This section asks one question. What share of Al replaced by Ga gives AlN (rock salt) a density of 3.99 g/cm³, within 0.20 g/cm³? Runs with PBEsol in VASP 6.6.1 settle it. We can compute results at 0, 25, 50, 75 and 100 %, and at no other setting.

A first run at 75 % gives 6.63 g/cm³.
This is too high. One run does not show which way to go. So a second run is made at 100 %. It gives 7.39 g/cm³.
The last step went the wrong way. So the next run is at 25 %, on the other side. It gives 5.00 g/cm³.
This moved toward the target, but not far enough. We go further, to 0 %. The result is 4.11 g/cm³.
This is within the tolerance, and the search ends.